We looked for the share of Cd replaced by Zn at which CdS (wurtzite) has a lattice parameter c of 6.49 Å, to within 0.03 Å, using PBE in SIESTA. Calculations could be set up at 0, 33.3, 66.7, 83.3 and 100 % and at no other settings.

We started at 0 %, which gave 6.85 Å. After the first run at the end of the range gave too high a value, the only settings left were on one side of it. We ran 33.3 % next. The result was 6.66 Å.

Following a straight line through the last two points, the target should be reached near 63 %. We used 66.7 %, the nearest available setting, and obtained 6.49 Å. That result met the target of 6.49 Å, and no further runs were made.